The question here is which share of K replaced by Tl brings the density of KCl (rock salt) to 5.684 g/cm³ within 0.200 g/cm³, and we address it with SevenNet-l3i5 in SevenNet. Because the runs could be performed only at 0, 25, 50 and 100 %, the search for the wanted value is restricted to these settings.

The search opens with a run at 0 %, which gives 1.899 g/cm³. With the first run at a limit of the range and its value too low, the search could move in one direction only. It turned next to 50 %, and the result was 3.838 g/cm³. From the last two runs, a linear estimate puts the target at roughly 98 %. At 100 %, the closest setting available, the result is 5.751 g/cm³. The result falls within the tolerance, which ends the search after three runs.